Matching a required substitution energy among bromine-doped crystals that contain selenium

Of 12 bromine-doped crystals that contain selenium, one is sought whose substitution energy comes to -0.88 eV, within 0.05 eV. Each candidate is calculated in turn with SevenNet-0+D3(BJ) in SevenNet. From earlier calculations, the candidates have the following values of change in volume per atom:

| candidate | crystal structure | defect | change in volume (%) |
|---|---|---|---|
| WMoSe2S2 | P3m1 | Br-doped, cell of 24 atoms | 0.66 |
| Zn2SeS | Pmn2_1 | Br-doped, cell of 32 atoms | 1.62 |
| Ga2TeSe | P-6m2 | Br-doped, cell of 32 atoms | -0.74 |
| GaInSe2 | R3m | Br-doped, +2% biaxial strain in the (0001) plane, cell of 28 atoms | 0.35 |
| Hf4TeSe6S | Pm | Br-doped, cell of 24 atoms | 0.70 |
| GaIn3TeSe3 | P3m1 | Br-doped, cell of 32 atoms | 0.28 |
| Ga2SeS | P3m1 | Br-doped, cell of 32 atoms | -0.01 |
| ZrHf3Se5S3 | Cm | Br-doped, cell of 24 atoms | 0.44 |
| Zn3CdSe4 | Pmm2 | Br-doped, +1.2% biaxial strain in the (100) plane, cell of 32 atoms | 0.61 |
| Cd8Se3S5 | P3m1 | Br-doped, cell of 48 atoms | 0.96 |
| Ga4TeSeS2 | P3m1 | Br-doped, cell of 32 atoms | -1.05 |
| Ga2In2SeS3 | P3m1 | Br-doped, cell of 32 atoms | 0.91 |

Earlier results for bromine-doped crystals that contain selenium show that those with a larger change in volume per atom mostly have a higher substitution energy. This guides the choice among the candidates.

For the first candidate, Br-doped Zn2SeS, the substitution energy comes out as 0.31 eV. The result is too high. A crystal with a smaller change in volume per atom follows, Br-doped Ga2SeS at -0.01 %, and gives -0.36 eV. Since the value lies above the target, Br-doped Ga2TeSe is chosen next for its smaller change in volume per atom of -0.74 %. It yields -0.85 eV. This is the crystal that was looked for, and the search stops here.